## Finding a crystal with a chosen Grüneisen parameter among crystals that contain aluminium

The aim is to find which of 12 crystals that contain aluminium has a Grüneisen parameter of 1.71, to within 0.05. The Grüneisen parameter is calculated with PBEsol in VASP, one candidate at a time.

Earlier calculations provide the bulk modulus of every candidate, as listed in the following table.

```
candidate   structure  bulk modulus (GPa)
AlGaAg2Te4        I-4                  50
Al5W           P6_322                 133
AlCu          WC type                 122
Al2HgS4           I-4                  41
AlGaHgS4          I-4                  41
TiAlRu2       Heusler                 229
Al4PN3          P-43m                 156
Sc2Al5Rh       I4/mmm                 110
Al2InAs2N       I-4m2                  85
AlGa2N3         I-4m2                 193
AlN          wurtzite                 202
GaAlN2           R-3m                 248
```

Earlier results for crystals that contain aluminium show that those with a higher bulk modulus mostly have a larger Grüneisen parameter. This trend, which holds for crystals that contain aluminium, guides the choice of candidates. The search starts with GaAlN2, which gives 1.93. This is too high, so the next candidate has a lower bulk modulus: TiAlRu2, with 229 GPa. It gives 1.73. This crystal matches the target within the tolerance and is the one sought.